The task is to find the pressure at which ZnS (wurtzite) has a Poisson's ratio of 0.38, within 0.01. I use PBEsol in VASP for the calculations. Runs are available at 0, 2.5, 5 and 10 GPa and at no other setting.

At 0 GPa, the first result is 0.31. Because the first setting was already the last one available in its direction, a value that is too low leaves me with one side to search. I pick 2.5 GPa and obtain 0.33. Drawing a straight line through the last two results, I expect the target near 8.7 GPa. I run the closest available setting, 10 GPa, and get 0.38. Close enough: the search finishes here, after three runs in total.